# Adjustment of biaxial strain in the (001) plane to obtain a prescribed minimum direct gap for SiGeO4 (Cmmm)

It is to be determined at which biaxial strain in the (001) plane the minimum direct gap of SiGeO4 (Cmmm) reaches 5.189 eV, within 0.030 eV. This is answered by calculations with G0W0@PBEsol in VASP. The geometries are those obtained from an earlier relaxation with PBEsol. The available settings are limited to 0, +1, +2 and +3 %, and no runs are possible at other values.

The search is started at +3 %, where 5.132 eV is found. Because the first run was placed at the end of the available range and its value was too low, the search is restricted to the settings on one side. The next run uses +1 %, and 5.404 eV is obtained.

Since the results at +1 % and +3 % bracket the target, a run at +2 % is carried out next and yields 5.265 eV. The target of 5.189 eV is bracketed by the results for +2 % and +3 %, two adjacent settings, and no further setting can be tried. Since neither result is within the tolerance, the search is ended without a match. The closest result, 5.132 eV, belongs to +3 %. Interpolating linearly gives about +2.6 % for the target.